I looked for one of 16 crystals of space group Cm with a shear modulus of 37.4 GPa within 4.0 GPa, calculating the candidates one by one with PET-OMat-S+D3(BJ) in UPET 0.3.1.

Earlier calculations already give us the mean nearest-neighbour distance for every candidate, listed here:

| candidate | mean nearest-neighbour distance (Å) |
|---|---|
| Cs6ZnSnSe6 | 2.92 |
| WMo3Se2S6 | 2.42 |
| AlGa4N5 | 1.93 |
| GeSnBi4Te8 | 3.02 |
| TaNb2P3 | 2.51 |
| Ga2In4TeSe5 | 2.60 |
| In6Te2Se3S | 2.66 |
| Ga3Te2Se | 2.53 |
| AlGa2In3Se4S2 | 2.48 |
| YSc3InN5 | 2.23 |
| Bi4TeSe2S3 | 2.85 |
| ZnCd5SeS5 | 2.48 |
| Al4GaSb4As | 2.58 |
| Al3GaIn2P6 | 2.38 |
| HfPt2Se5S | 2.51 |
| In3Sb3Te5Se4 | 2.85 |

Past results for crystals of space group Cm show the mean nearest-neighbour distance and shear modulus moving in opposite directions for the most part, with a larger mean nearest-neighbour distance generally meaning a lower shear modulus. That shaped the order of the search.

I started with Ga2In4TeSe5, which came out at 15.7 GPa. With the result too low, I turned to AlGa2In3Se4S2, which has a smaller mean nearest-neighbour distance (2.48 Å), and obtained 14.6 GPa. The value for AlGa2In3Se4S2 moved away from the target rather than towards it, a sign that the mean nearest-neighbour distance alone doesn't decide things. Since the result is below the target, I picked Al3GaIn2P6, whose mean nearest-neighbour distance is smaller, at 2.38 Å. It came out at 40.1 GPa. This crystal fits the target, so no further candidates needed checking.